### Choosing the pressure that gives MgF2 (rutile) a wanted band gap

Using HSE06 in VASP, we look for the pressure that brings the band gap of MgF2 (rutile) to 9.67 eV, within 0.03 eV. The geometries used here come from an earlier relaxation with r2SCAN. We're limited here, because the only settings available for a run are 0, 2.5, 5 and 10 GPa.

We start at 0 GPa, which gives 9.52 eV. An extreme setting was tried first, and its value is too low. The search therefore moves to the remaining side, starting with 5 GPa, which yields 9.83 eV.

Drawing a straight line through the last two points puts the target near 2.4 GPa, so we go to 2.5 GPa, the closest available setting, and get 9.68 eV. That does it: at 2.5 GPa we get 9.68 eV, which meets the target of 9.67 eV, after three runs.

Below, the runs we just went through are gathered into a single table, kept in the order they were done.

```
pressure (GPa),band gap (eV)
0,9.52
5,9.83
2.5,9.68
```